Using PBEsol in FLEUR, we calculate the density of states near the Fermi level of 9 crystals of space group Cmm2 one by one until a value of 0.672 states/eV per atom, within 0.020 states/eV per atom, is found. Relaxation of the crystal structures had been carried out earlier, with r2SCAN.

The mean atomic mass of each candidate is already known and is listed below.

```
candidate,mean atomic mass (u)
TiNbSiGe,60.37
W3Mo5,128.91
Si5Sn2Pb,73.13
Zr2V3W4Mo,116.66
HfTiSiGe,81.77
TiVSiGe,49.88
Ta5W3,182.03
NbMo,94.43
TiTa3Mo4,121.81
```

In crystals of space group Cmm2, as earlier results show, those with a higher mean atomic mass mostly also have a higher density of states near the Fermi level. The search is directed accordingly.

1. For Zr2V3W4Mo, the first candidate, the density of states near the Fermi level comes out as 0.980 states/eV per atom.
2. With the result above the target, we continue with Si5Sn2Pb, whose mean atomic mass is lower at 73.13 u. It gives 0.084 states/eV per atom.
3. A linear estimate from the last two results places the target near a mean atomic mass of 101.70 u. The closest remaining candidate is NbMo (94.43 u), which yields 0.675 states/eV per atom.

This crystal is therefore the one that was sought, and the search ends after three runs.